We look for the thickness of a film with (010) faces at which TiNi (P2_1/m) has a work function of 4.451 eV. A result within 0.001 eV of this counts as a match. All runs use r2SCAN+rVV10 in VASP. The crystal structures used here were relaxed beforehand with a different method, PBEsol. It helps to know from the start that runs are possible only at 6, 8, 9.9 and 11.9 Å and at no setting in between.

To start, we run the calculation at 6 Å. It gives 4.350 eV.

With 8 Å, the next run gives 4.414 eV. We chose this setting because the first run, made at one end of the range, gave a value that was too low, which leaves only the settings on one side.

That step helped, but the target is still ahead. We continue in the same direction to 11.9 Å, which gives 4.453 eV.

The target lies between the results at 8 Å and 11.9 Å, so the next run is at 9.9 Å, which lies between them. It gives 4.451 eV.

That result lies within the tolerance, and we can stop here. The search took four runs.